## Finding the biaxial strain in the (111) plane at which NiSnSe (P2_13) reaches a target volume per atom

Target: a volume per atom of 18.348 Å³ ± 0.030 Å³ for NiSnSe (P2_13). Runs with PBE in VASP 6.6.1 vary the biaxial strain in the (111) plane until the target is met. Runs are possible only at -3, -2, -1 and 0 %.

At 0 %, the first result is 19.007 Å³.

Because stretching a crystal usually gives it more volume, a value that is too high calls for a step toward -1 %. That run yields 18.796 Å³.

The linear estimate from the last two runs is about -3.1 %. We run at -3 %, the closest available setting, and get 18.365 Å³.

With this result inside the tolerance, the search ends. It takes three runs in all.